At which strain along [010] under uniaxial stress does the mean nearest-neighbour distance of Ca3GeS (Imma) come to 2.765 Å, to within 0.001 Å? Calculations with r2SCAN in the unnamed code are used to answer this. Calculations are available only at the following settings: -4.5, -3, -1.5 and 0 %.

The search begins at -4.5 %, where the result is 2.748 Å. So far the result is too low. It is known that stretching a crystal usually moves its atoms apart. The search therefore moves to -3 %, which yields 2.756 Å. A straight line through the last two runs reaches the target at about -1.3 %. The nearest available setting is -1.5 %, which gives 2.765 Å. This lies within the tolerance around the target of 2.765 Å, and the search ends after three runs.